The question addressed here was at which share of In replaced by Al the band gap of Ga5In3As8 (Cm) would equal 1.66 eV to within 0.05 eV. It was answered with HSE03 calculations in VASP. These calculations were performed on structures previously relaxed with r2SCAN. The grid of settings comprised 0, 33.3, 66.7 and 100 % only.

A first calculation was made at 0 % and gave 0.66 eV. Since the result from the extreme setting used first was too low, all remaining candidates lay on one side of it. The run with 66.7 % followed and yielded 1.34 eV.

From the last two points, a linear estimate put the target at roughly 98 %. The closest setting, 100 %, was used next and gave 1.68 eV. The value was within the tolerance, and the search was complete after three runs.